**Finding a density of states near the Fermi level match among crystals of space group P3m1**

Which of 9 crystals of space group P3m1 has a density of states near the Fermi level of 0.40 states/eV per atom, within 0.02 states/eV per atom? Candidates are calculated one by one with PBEsol in VASP.

Volume per atom of the candidates, from earlier calculations:

```
candidate,volume per atom (Å³)
CuAuBiSb,21.9
Ta3VN2,12.6
CoNiRu,11.5
Zr2NbCN2,11.6
CoNiMoSi6,13.6
CdSnSb2,34.4
InAgO2,16.1
FeCuSbAs,16.1
CdHgSeO,22.0
```

Among crystals of space group P3m1, earlier results link a larger volume per atom to a lower density of states near the Fermi level in most cases. The search uses this to pick the next candidate.

The first crystal calculated is CdHgSeO, with a density of states near the Fermi level of 0.20 states/eV per atom.

This lies below the target. A crystal with a smaller volume per atom is tried next: InAgO2, at 16.1 Å³. The result is 0.40 states/eV per atom.

0.40 states/eV per atom for InAgO2 is within tolerance. Two runs in all.